# Searching crystals of space group R3m for a given band gap

Which of 11 crystals of space group R3m has a band gap of 2.957 eV, within 0.100 eV? The band gap is calculated with PBE in SIESTA 5.4.2, one candidate at a time. All calculations used structures previously relaxed with PBEsol. For all candidates the mean atomic mass is known in advance:

| candidate | mean atomic mass (u) |
|---|---|
| Si7Ge | 33.7 |
| Zn3Al2O6 | 31.5 |
| HfVMoC2 | 69.9 |
| In2SbP | 95.6 |
| RbLiTaNbO6 | 46.2 |
| Hf4TiCN4 | 83.0 |
| ScAlN2 | 25.0 |
| AlAgPt3O8 | 65.2 |
| AgAu2Sn | 155.1 |
| Li2Ta3MnO8 | 52.8 |
| MgZnAl3GaO8 | 26.3 |

For crystals of space group R3m, earlier results suggest that a higher mean atomic mass usually comes with a smaller band gap, so the choice follows that trend.

First, HfVMoC2 is calculated, with a band gap of 0.000 eV.

The last value is too low. Choosing a lower mean atomic mass leads to ScAlN2, with a mean atomic mass of 25.0 u, which gives 3.010 eV.

This crystal is the one sought, and the search ends.